Task: find the share of Si replaced by Sn at which Si2GeN4 (I-42d) has a density of 5.32 g/cm³, give or take 0.10 g/cm³. Each run uses SevenNet-l3i5 in SevenNet. The available settings are 0, 25, 50, 75 and 100 %. No others can be run.

The first run is at 75 %. It gives 5.74 g/cm³.

The result lies above the target, and one run gives no direction. So we also run at 25 %, which gives 4.82 g/cm³.

From the last two runs, a linear estimate gives roughly 52 %. The closest setting we can use is 50 %. There the value is 5.36 g/cm³.

That lies within the tolerance. The search is complete after three runs.